**Finding the biaxial strain in the (001) plane that gives TaVH (Cm) a chosen volume per atom**

The aim here is to find the biaxial strain in the (001) plane at which the volume per atom of TaVH (Cm) reaches 11.27 Å³, to within 0.01 Å³. This was done with calculations using PET-OMat-S in UPET. It should be said that runs could only be carried out at -3, -2, -1 and 0 %, and no intermediate settings were considered.

The search began with a run at 0 %, giving 11.43 Å³.

It is known that stretching a crystal usually gives it more volume. As the result up to this point was too high, this pointed towards -2 %, which gave 11.27 Å³.

Since this is within the tolerance, the search stopped at this point, having taken two runs.